Identifying, among cadmium-doped crystals, a crystal with a specified change in volume per atom

To find a crystal with a change in volume per atom of 2.899 %, within 0.100 %, among 11 cadmium-doped crystals, the candidates are calculated successively with PBEsol in Quantum ESPRESSO 7.5.

Previous calculations supply the following values of the distance to the site's neighbours for the candidates.

| candidate | crystal structure | defect | mean distance to neighbours (Å) |
|---|---|---|---|
| AlGaIn2O6 | P-6m2 | Cd-doped, cell of 30 atoms | 2.2607 |
| Li3N | P6/mmm | Cd-doped, cell of 32 atoms | 2.2749 |
| GaAlN2 | Pmn2_1 | Cd-doped, cell of 32 atoms | 2.1719 |
| Cu3AsS4 | P-43m | Cd-doped, cell of 32 atoms | 2.4953 |
| ScAlGa2N4 | P-42m | Cd-doped, cell of 32 atoms | 2.2038 |
| LaMgNi4 | F-43m | Cd-doped, cell of 24 atoms | 2.9589 |
| In | fcc | Cd-doped, cell of 27 atoms | 3.2792 |
| Ti4C3 | R-3m | Cd-doped, cell of 28 atoms | 2.3481 |
| Al3Ga2In3N8 | P3m1 | Cd-doped, cell of 48 atoms | 2.2052 |
| LaIn5Rh | P4/mmm | Cd-doped, cell of 28 atoms | 3.2700 |
| AlB2N3 | I-4m2 | Cd-doped, cell of 30 atoms | 2.0438 |

In earlier results for cadmium-doped crystals, the distance to the site's neighbours and the change in volume per atom mostly move in opposite directions, those with a larger distance to the site's neighbours having a smaller change in volume per atom. This serves as a guide to the choice.

For Cd-doped GaAlN2, the first candidate, the calculation yields 2.152 %.

Since the value falls short of the target, the next candidate should have a smaller distance to the site's neighbours. The choice falls on Cd-doped AlB2N3 (2.0438 Å), which gives 2.852 %.

This crystal thus satisfies the criterion, and the search ends here.